# Searching among crystals of space group Immm for a chosen longitudinal speed of sound

Among 11 crystals of space group Immm, the aim is one with a longitudinal speed of sound of 8.7 km/s, give or take 0.2 km/s. The longitudinal speed of sound is calculated with PBEsol in VASP for one candidate after another. Each candidate comes with a known mean atomic mass, shown in the following table.

```
candidate  mean atomic mass (u)
Zr2Hf3N5                   78.8
Si2GeSnO8                  31.3
Li9Bi2Sb                   50.2
SiSn3O8                    42.7
VAu2                      148.3
Li2TiO3                    18.3
HfSn3O8                    55.2
MgZn3F8                    31.0
ScIn2N3                    52.8
Ca2CuO3                    31.9
Sr2MnO3                    46.4
```

Previous results offer a hint for crystals of space group Immm: where the mean atomic mass is higher, the longitudinal speed of sound is mostly lower.

A calculation for VAu2 opens the search and yields 3.9 km/s. To bring the value up, a crystal with a lower mean atomic mass is chosen: SiSn3O8, at 42.7 u. It gives 7.1 km/s. Since the value is below the target, Li2TiO3 follows, its mean atomic mass of 18.3 u being lower. It returns 8.6 km/s. That matches the target of 8.7 km/s, so this crystal is the one sought.